At which thickness of a hydrogen-capped film with (11-20) faces does the band gap of Si2GeSn (R3m) reach 1.48 eV, within 0.05 eV? We answer this with calculations using PBE+D3(BJ) in GPAW 26.7.0. The structures used here were relaxed beforehand with r2SCAN, another method. Runs are available at 4.1, 6.2, 8.3 and 10.3 Å and at no other settings.

The first run, at 4.1 Å, gives 2.06 eV.

The value from the first run, made at the end of the range, is too high. The remaining settings all lie on one side, so 6.2 Å comes next. It yields 1.50 eV.

We are now close enough to the target of 1.48 eV, and the search is complete after two runs.